# Locating the pressure that yields a desired lattice parameter c for Zr3Ti2O10 (I4/mmm)

Using VASP with PBE, we search for the pressure that brings the lattice parameter c of Zr3Ti2O10 (I4/mmm) to 25.0612 Å within 0.0100 Å. Calculations are available only at 0, 1.5, 3 and 4.5 GPa.

The search begins at 4.5 GPa, with a result of 24.9360 Å.
The value obtained so far is too low. It is known that pressure usually shortens the lattice parameters, so the search moves to 3 GPa and obtains 24.9842 Å.
A linear estimate from the last two points places the target near 0.6 GPa. We run the closest setting, 0 GPa, and obtain 25.0848 Å.
The target lies between the results at 0 GPa and 3 GPa, so 1.5 GPa is next. It gives 25.0339 Å.
Between the neighbouring settings 0 GPa and 1.5 GPa, the results enclose the target of 25.0612 Å without either falling inside the tolerance. The best available value is 25.0848 Å, obtained with 0 GPa. Interpolating linearly, the target would be reached at about 0.7 GPa.